Here the question is which of 10 crystals of space group C2/m reaches a band gap of 0.207 eV, within 0.010 eV. We answer it by calculating one candidate after another with r2SCAN in GPAW.

The following table reports the volume per atom of each candidate as known from earlier calculations.

```
candidate   volume per atom (Å³)
WSiGe                       14.3
Ta2MoC3                     10.9
InAg                        20.9
Hf4ZnPt                     19.5
In3WMo2O12                  12.0
Pb4Te2SeS                   31.1
AgPSe2                      23.6
ZrTiSi4                     15.6
LiPSe2                      21.9
Ge5TeSe4                    23.0
```

Among crystals of space group C2/m, a larger volume per atom mostly goes with a larger band gap, as earlier results show. The search uses this to pick candidates.

The first candidate is Hf4ZnPt, and its band gap is 0.000 eV. That is too low, so the next candidate has a larger volume per atom: Ge5TeSe4, at 23.0 Å³. It gives 0.161 eV. The last two results, joined by a straight line, reach the target at a volume per atom of about 24.0 Å³. Next comes AgPSe2, the closest left at 23.6 Å³, which gives 0.212 eV. This crystal is the one the search looks for, so the search ends.